Calculations with PBE in VASP 6.6.1 are used to find the share of Hf replaced by Ti at which Hf (hcp) has a lattice parameter c of 5.057 Å, within 0.020 Å. No settings other than 0, 25, 50, 75 and 100 % can be used for runs.

A value of 4.750 Å results from the initial run at 75 %. The value falls short of the target. Since the direction is not known from a single run, a second run is made at 100 %, giving 4.643 Å. A straight line through the last two runs reaches the target at about 3 %. The nearest available setting, 0 %, gives 5.059 Å. With this, 5.057 Å is reached within the tolerance, and no further setting is tried.

The runs described above are collected in the following table in chronological order.

| share replaced (%) | c (Å) |
|---|---|
| 75 | 4.750 |
| 100 | 4.643 |
| 0 | 5.059 |